Here the question is which of 9 crystals of space group Cmcm that contain phosphorus gives a density of 3.55 g/cm³. A deviation of 0.10 g/cm³ is allowed. The density is calculated candidate by candidate, using LDA in CP2K.

Each candidate comes with a known mean atomic mass. The values are listed here.

| candidate | mean atomic mass (u) |
|---|---|
| ScB2P3 | 26.58 |
| B2SbP3 | 39.38 |
| ZrP5 | 41.02 |
| CdAgPO4 | 45.04 |
| CrPO4 | 24.49 |
| NiP | 44.83 |
| AlB2P3 | 23.59 |
| BiPO4 | 50.66 |
| InB2P3 | 38.23 |

Earlier results for crystals of space group Cmcm that contain phosphorus show a trend. Those with a higher mean atomic mass mostly have a higher density. This guides the choice.

Start with CdAgPO4. The calculation gives 6.23 g/cm³. The value is too high. The next crystal, ScB2P3, has a lower mean atomic mass: 26.58 u. It gives 3.28 g/cm³. This lies below the target. A higher mean atomic mass should help. InB2P3 is taken next, with a mean atomic mass of 38.23 u. The result is 3.54 g/cm³. This crystal meets the target of 3.55 g/cm³. The search is complete.